This example shows how to search for the biaxial strain in the (0001) plane that brings the effective electron mass of La5YO9 (R3) to 1.199 mₑ, within 0.004 mₑ. Each run is a PBEsol calculation in SIESTA. These calculations start from crystal structures that had been relaxed with another method, namely PBE. We are limited to a fixed set of settings here, namely 0, +1.2, +2.4 and +3.6 %, so no other values can be chosen.

A first run at 0 % returns 1.251 mₑ. Our first run sat at one end of the range of settings, and the value it gave was too high. The only way forward is towards the other end, so we try +1.2 % next and obtain 1.198 mₑ. This is near enough to 1.199 mₑ, so we stop after two runs.